To find the pressure at which MgGeO3 (R-3) has a lattice parameter a of 4.9144 Å, within 0.0040 Å, a series of PBEsol calculations was run in ABINIT. Runs can be performed at 0, 4, 8 and 12 GPa, and at no settings in between.

We start at 0 GPa, where the calculation yields 4.9706 Å. At this point the result is too high. It is known that pressure usually shortens the lattice parameters. This points the search toward 8 GPa, where the value is 4.9126 Å. That value is close enough to the target of 4.9144 Å, and no further runs are needed.